Crystals that contain tin screened for a target formation energy

This memo describes a search among 11 crystals that contain tin for a crystal whose formation energy is −0.893 eV/atom, within 0.080 eV/atom. Each candidate is calculated in turn with PBEsol in CP2K. From earlier calculations, the volume per atom is already known for each candidate. The values are as follows.

| candidate | structure | volume per atom (Å³) |
|---|---|---|
| GeSnTeS | R3m | 26.079 |
| TiPd2Sn | Heusler | 16.659 |
| Ni3Au3Sn2 | Pm | 15.890 |
| Sn3PbSe8 | Cmmm | 29.709 |
| LaPdSn | P-62m | 24.018 |
| CuSn | NiAs type | 19.203 |
| Hf3SnO8 | Amm2 | 11.063 |
| Si3Ge5Sn2 | C2 | 24.692 |
| WSnO5 | Cc | 12.181 |
| SnSiO4 | C222_1 | 15.333 |
| Ge2Sn4Te3Se3 | P2/m | 27.937 |

Since earlier results for crystals that contain tin mostly pair a larger volume per atom with a higher formation energy, the volume per atom of each candidate serves as a guide to its formation energy.

We start with Sn3PbSe8, which gives −0.010 eV/atom.

Since the value is too high, the next choice is LaPdSn, with a smaller volume per atom of 24.018 Å³. The result is −0.907 eV/atom.

This crystal meets the requirement, and the search ends here.